Calculations with PBEsol in the unnamed plane-wave code search 12 crystals that contain carbon for a basal-plane phonon-limited resistivity at 300 K of 24 μΩ cm, within 1 μΩ cm, one candidate at a time. Earlier calculations give the Drude plasma energy of each candidate, as the table below lists.

```
candidate         Drude plasma energy (eV)
NbMo2CN2 (P3m1)                      3.988
TiMoC (I4_1md)                       3.024
Mo2AlC (P-6m2)                       4.389
HfNbC2 (R-3m)                        5.721
HfTi2CN2 (P3m1)                      5.960
ZrHfCN (R3m)                         6.641
ZrVC2 (R-3m)                         4.505
Ti3C2N (P-3m1)                       5.098
Zr2CN (R-3m)                         6.474
Ta2NbC3 (I4/mmm)                     6.992
TaMo2CN2 (P-6m2)                     4.330
HfTi2C2N (P-3m1)                     5.109
```

Earlier results for crystals that contain carbon show that those with a higher Drude plasma energy mostly have a lower basal-plane phonon-limited resistivity at 300 K, and this guides the choice of the next candidate.

We begin with Zr2CN and obtain 12 μΩ cm. The result falls short of the target. We turn to a crystal with a lower Drude plasma energy, HfNbC2 with 5.721 eV, and obtain 19 μΩ cm. The last two results, joined by a straight line, reach the target at a Drude plasma energy of about 5.183 eV. Next comes HfTi2C2N, the closest left at 5.109 eV, which gives 14 μΩ cm. Against expectation, HfTi2C2N lands further from the target. The Drude plasma energy alone does not govern the result, so we keep searching. Since the value is too low, the search moves to Mo2AlC, whose Drude plasma energy is lower at 4.389 eV. Its result is 19 μΩ cm. From the last two results, a linear estimate places the target at a Drude plasma energy of about 3.669 eV. We choose NbMo2CN2, whose Drude plasma energy of 3.988 eV is nearest, and obtain 24 μΩ cm. This crystal fits the target of 24 μΩ cm, and the search concludes after five runs in total.